To find, among 9 crystals of three elements, the one with an effective hole mass of 0.50 mₑ, within 0.03 mₑ, I calculated the candidates one by one using PBE in FLEUR MaX-R8.1. Before these calculations, the structures were relaxed with PBEsol. The following table gives the band gap of all the candidates, as found in earlier calculations.

\begin{tabular}{lr}
\hline
candidate & band gap (eV) \\
\hline
Zn2HgTe3 (P6\_3mc) & 0.344 \\
NaLiH2 (P4/mmm) & 3.721 \\
CaCd2P2 (P-3m1) & 0.971 \\
TiSnO3 (P4mm) & 0.947 \\
Si7Ge8Sn (P-4m2) & 0.306 \\
LuScO3 (P3m1) & 3.598 \\
ScGaSb2 (P3m1) & 0.518 \\
CuAgCl2 (P3m1) & 0.410 \\
LiCoO2 (R-3m) & 1.117 \\
\hline
\end{tabular}

For crystals of three elements, earlier results show the band gap and effective hole mass mostly rise together: where the band gap is larger, the effective hole mass is mostly larger as well. That guided the choice.

The first candidate was ScGaSb2, with an effective hole mass of 0.23 mₑ. Being too low, the result pointed to a crystal with a larger band gap. That was TiSnO3, at 0.947 eV, with a result of 0.48 mₑ. That matches 0.50 mₑ, so this crystal is the one the search was after.